The density of NaCuB2Te4 (I422) should come to 6.25 g/cm³, within 0.04 g/cm³. I searched for the pressure that does this, using PBEsol in VASP. We can only run it at 0, 2, 4 and 8 GPa.

I started at 0 GPa. That gave 6.01 g/cm³.

We are too low at this point. It is known that pressure raises the density. That points to 2 GPa, which gives 6.28 g/cm³.

This lies within the tolerance of the target. The search took two runs.

Interpolating between runs, exactly 6.25 g/cm³ would be reached at about 1.78 GPa.